The task is to find, among 12 crystals that contain tantalum, a crystal whose density of states near the Fermi level is 0.26 states/eV per atom, to within 0.02 states/eV per atom. Each candidate is calculated in turn with r2SCAN+SOC in the unnamed plane-wave code. The following table shows the mean nearest-neighbour distance of the candidates, as found in earlier calculations.

| candidate | structure | mean nearest-neighbour distance (Å) |
|---|---|---|
| TaP | P6_3/mmc | 2.53 |
| TaN | WC type | 2.22 |
| TiTaAl4 | Amm2 | 2.72 |
| Ta2Al3Pt | R-3m | 2.65 |
| TaMoC2 | R3m | 2.04 |
| Ta3AgPtW3 | Pmmm | 2.77 |
| TiTa2Ru3 | P4/mmm | 2.69 |
| TaMoN | P4/nmm | 2.19 |
| TaSbS2 | P-6m2 | 2.55 |
| TaSi2 | P6_222 | 2.57 |
| Ti2Ta | Cmcm | 2.77 |
| Ti3TaAl2N2 | P3m1 | 2.27 |

Among crystals that contain tantalum, earlier results show a general pattern: where the mean nearest-neighbour distance is larger, the density of states near the Fermi level is mostly higher as well. This helps guide the search.

The search starts with TiTa2Ru3, which gives 0.86 states/eV per atom. This is above the target. A smaller mean nearest-neighbour distance should help. TaMoN has a mean nearest-neighbour distance of 2.19 Å, and its result is 0.25 states/eV per atom. This matches the target within the tolerance, so this crystal is the one we were looking for.